Finding the biaxial strain in the (010) plane that gives MgCdF4 (Cmmm) a chosen volume per atom

This section looks for the biaxial strain in the (010) plane at which the volume per atom of MgCdF4 (Cmmm) comes to 13.4 Å³ (to within 0.1 Å³). The calculations use PBEsol in GPAW. Only the settings -3, -1.5, 0, +1.5 and +3 % are available for calculation.

A first calculation at 0 % yields 13.1 Å³. So far the result is too low. Given that stretching a crystal usually gives it more volume, the setting on the side indicated is +3 %, and it yields 13.7 Å³.

A straight line through the last two runs reaches the target at about +1.5 %. The nearest available setting is +1.5 %, which gives 13.4 Å³. This is within the tolerance of the target, and the search is complete.